The candidates are 8 crystals that contain tin, and the target is a shear modulus of 46.05 GPa, within 2.00 GPa. Calculations with AM05 in VASP treat them one at a time.

The following table collects the volume per atom of each candidate from earlier calculations.

```
candidate              volume per atom (Å³)
SnC (zinc blende)                      15.9
ThPdSn (half-Heusler)                  25.2
ThPtSn (half-Heusler)                  25.4
SnO2 (P4_2/mnm)                        12.2
FeRu2Sn (Heusler)                      14.4
SnTe (rock salt)                       31.2
Ba2TiSnO6 (Fm-3m)                      13.3
ThNiSn (half-Heusler)                  22.8
```

Within crystals that contain tin, those with a larger volume per atom have mostly shown a lower shear modulus in earlier results, and the selection follows this rule.

1. For SnO2, the first candidate, the result is 88.56 GPa.
2. The value is too high, which points to a larger volume per atom. The next candidate, ThNiSn at 22.8 Å³, gives 52.77 GPa.
3. A linear estimate from the last two results places the target near a volume per atom of 24.8 Å³. The closest remaining candidate is ThPdSn (25.2 Å³), which yields 45.09 GPa.

This is the crystal sought, and the search ends.